**Finding the biaxial strain in the (001) plane that gives K2TaBr6 (Fm-3m) the wanted in-plane stress**

The goal is an in-plane stress of 0.15 GPa for K2TaBr6 (Fm-3m), within 0.03 GPa. We change the biaxial strain in the (001) plane and calculate the in-plane stress with r2SCAN, using VASP 6.6.1. The available settings are -1.5, -0.75, +0.75 and +1.5 %. No other values can be used.

The first run is at +1.5 %. It gives 0.26 GPa. The value so far is too high. Since more stretching needs more tensile stress, we move to -0.75 %. It gives -0.17 GPa. From the last two runs, a straight line points to about +0.92 %. We use +0.75 %, the nearest available setting. The result is 0.14 GPa. This is within the tolerance, so the search ends.